**Screening crystals that contain molybdenum for a target volume per atom**

Which of 12 crystals that contain molybdenum has a volume per atom of 14.8 Å³, within 0.1 Å³? Runs with MACE-MPA-0 in MACE test one candidate at a time. The table gives the known mean atomic mass of each candidate.

| candidate | structure | mean atomic mass (u) |
|---|---|---|
| CrAgMoBiO8 | I-4 | 49.40 |
| Mo2AlC | P6_3/mmc | 57.72 |
| RhMo | P4/mmm | 99.43 |
| MoGe2 | P6_222 | 80.40 |
| WMoO6 | Cmm2 | 46.97 |
| W3MoSi8 | P2/m | 72.68 |
| W3MoSi6Ge2 | Pm | 80.10 |
| CoRe6Mo | P-6m2 | 159.02 |
| WMo | P2_1/m | 139.90 |
| NbW2Mo3 | C2/m | 124.74 |
| HfMoGe2 | Immm | 104.92 |
| TiMo3N4 | R-3m | 48.97 |

For crystals that contain molybdenum, earlier results link mean atomic mass and volume per atom. A higher mean atomic mass mostly comes with a larger volume per atom. The choice below follows this.

The search starts with HfMoGe2. Result: 17.1 Å³.

The last result is too high, so the search moves to a lower mean atomic mass. Mo2AlC (57.72 u) gives 13.3 Å³.

A straight line through the last two results puts the target at a mean atomic mass of about 76.35 u. Of the candidates left, W3MoSi8 comes nearest with 72.68 u, and it gives 13.5 Å³.

Too low. So the next candidate has a higher mean atomic mass. This is RhMo, at 99.43 u. Result: 14.8 Å³.

The result is within the tolerance. This crystal is the answer. The search took four runs.